We seek, among 13 crystals that contain scandium, a crystal with a transverse speed of sound of 3.19 km/s to within 0.10 km/s. Each candidate is calculated in turn with r2SCAN, using the unnamed plane-wave code. Previous calculations have already established the volume per atom of the candidates, and these values are listed here.

\begin{tabular}{lrr}
\hline
candidate & structure & volume per atom (Å³) \\
\hline
Sc2O3 & R-3c & 11.7 \\
ScZrN2 & Pmmn & 11.7 \\
ScFeBi2O6 & R3 & 13.2 \\
ScIn5N6 & P31m & 15.4 \\
CuScO2 & R-3m & 12.7 \\
Y3Sc2InN6 & P3m1 & 13.2 \\
YScN2 & P4/mmm & 13.1 \\
ScAlN2 & P-4m2 & 12.4 \\
Sc2GaCo & P4/mmm & 17.3 \\
ScTaPb2O6 & Amm2 & 13.8 \\
ScAsO4 & I-4 & 22.5 \\
Sc3CoCu2 & P-3m1 & 16.2 \\
ScAlGaInO6 & R3 & 10.6 \\
\hline
\end{tabular}

Earlier results for crystals that contain scandium show that those with a larger volume per atom mostly have a lower transverse speed of sound. This guides the choice among the candidates. Taking ScAlGaInO6 as the first candidate, we obtain a transverse speed of sound of 4.18 km/s. This is too high, so a crystal with a larger volume per atom comes next: YScN2, whose volume per atom is 13.1 Å³. It gives 5.28 km/s. That YScN2 moves the result away from the target runs against the rule of thumb and indicates that more than the volume per atom is involved. The search continues from here. Since the result exceeds the target, we turn to a larger volume per atom and take Sc2GaCo, with 17.3 Å³, which gives 3.19 km/s. That agrees with 3.19 km/s within the tolerance, so this crystal is the one we were looking for.